For Al5Ni (C2/m), the task is to find the strain along [100] under uniaxial stress at which the mean nearest-neighbour distance equals 2.6648 Å to within 0.0030 Å. The runs below are PBE calculations done in VASP. The set of allowed settings is limited to -4.5, -3, -1.5 and 0 %.

At -3 %, the first run gives a value of 2.6322 Å.
At this point the value is too low. It is known that stretching a crystal usually moves its atoms apart, so the search moves to 0 %. The result there is 2.6647 Å.
This is within the tolerance, so the search ends after two runs.